At which strain along [11-20] under uniaxial stress does Mg3Sb2 (P-3m1) reach a transverse strain of -0.3 %, within 0.1 %? This is determined by calculations with PBEsol in VASP. The permitted settings are -2, -1, +1 and +2 %. No other values can be requested.

Run 1: -1 %, result 0.3 %. Value so far: too high. Physically, a crystal that is stretched in one direction usually shrinks across it. The search therefore moves to +1 %, with the result -0.3 %. This is within the tolerance, and the search ends.